Which of 9 crystals that contain nitrogen has a maximum zone-centre phonon frequency without LO shift of 691 cm⁻¹, within 9 cm⁻¹? We calculated the maximum zone-centre phonon frequency without LO shift for one candidate at a time with PET-OMat-S in UPET. For each candidate, the mean nearest-neighbour distance from earlier calculations is as follows:

| candidate | mean nearest-neighbour distance (Å) |
|---|---|
| YGaN2 (R3m) | 2.056 |
| TaRuN2 (P-3m1) | 2.169 |
| Zr2TiNbN2 (Amm2) | 2.164 |
| AlBPN (P3m1) | 1.782 |
| In2TeN (R-3m) | 2.644 |
| ZrHfN (Pm) | 2.245 |
| Hf4CN (Cmmm) | 2.258 |
| AlIn6As5N2 (Cm) | 2.378 |
| ScAlGa2N4 (R3m) | 2.124 |

Earlier results for crystals that contain nitrogen suggest that the maximum zone-centre phonon frequency without LO shift is mostly lower where the mean nearest-neighbour distance is larger, and the search uses this as a guide.

1. The first candidate is ZrHfN, with a maximum zone-centre phonon frequency without LO shift of 511 cm⁻¹.
2. That is too low, so next is a crystal with a smaller mean nearest-neighbour distance: ScAlGa2N4, at 2.124 Å. It gives 687 cm⁻¹.

This crystal matches the target of 691 cm⁻¹, and the search stops.